Calculations with PBEsol, run in the unnamed code, are used to find the share of As replaced by Sb at which In3As2P (Pmm2) has a lattice parameter b of 13.2212 Å to within 0.0300 Å. The available settings are limited to 0, 25, 50, 75 and 100 %.

The first run, at 100 %, gives 13.4084 Å. Too high at the first, end-of-range setting. That leaves settings on one side only. The next, 50 %, gives 13.0884 Å. A straight line through the last two runs reaches the target at about 71 %. The nearest available setting is 75 %, which gives 13.2354 Å. That is close enough to 13.2212 Å, and the search finishes here.

All runs described above are listed below in the order in which they were carried out.

```
share replaced (%)    b (Å)
100                 13.4084
50                  13.0884
75                  13.2354
```